Problem: which of 11 crystals of space group Pnnm has a longitudinal speed of sound of 5.53 km/s, within 0.10 km/s? I calculate the longitudinal speed of sound with PBE in CP2K, one candidate at a time.

I start from the mean nearest-neighbour distances found in earlier calculations, listed here for each candidate.

| candidate | mean nearest-neighbour distance (Å) |
|---|---|
| FeP2 | 2.2457 |
| RuSb2 | 2.6672 |
| RuSe2 | 2.4838 |
| OsAs2 | 2.4716 |
| FeSe2 | 2.3817 |
| OsSe2 | 2.4801 |
| RuAs2 | 2.4700 |
| RuP2 | 2.2887 |
| OsP2 | 2.2912 |
| PtAs2 | 2.4918 |
| FeS2 | 2.2365 |

Earlier results for crystals of space group Pnnm show that those with a larger mean nearest-neighbour distance mostly have a lower longitudinal speed of sound. I use this to choose the next candidate.

For RuAs2, my first candidate, I obtain 6.00 km/s.

Too high. I move to a larger mean nearest-neighbour distance and choose PtAs2 (2.4918 Å), which gives 4.72 km/s.

Since that falls short, I pick OsAs2, with the smaller mean nearest-neighbour distance of 2.4716 Å. Its result is 5.47 km/s.

The result is within the tolerance, so this is the crystal I wanted.